### Search for the strain along [11-20] under uniaxial stress at which Ge (P6_3/mmc) reaches a set uniaxial stress

The question is at which strain along [11-20] under uniaxial stress the uniaxial stress of Ge (P6_3/mmc) reaches 0.388 GPa, within 0.090 GPa. I answer it with GFN1-xTB calculations in tblite. My calculations are restricted to the settings -1, -0.5, +0.5 and +1 %, so I cannot evaluate any value in between.

At +1 %, the first calculation yields 0.854 GPa. So far the value is too high. It is known that more stretching needs more tensile stress. I therefore choose -0.5 % as the next setting and obtain -0.471 GPa. A straight line through the last two runs reaches the target at about +0.47 %. The nearest available setting is +0.5 %, which gives 0.414 GPa. With this the target is met, and I close the search after three runs.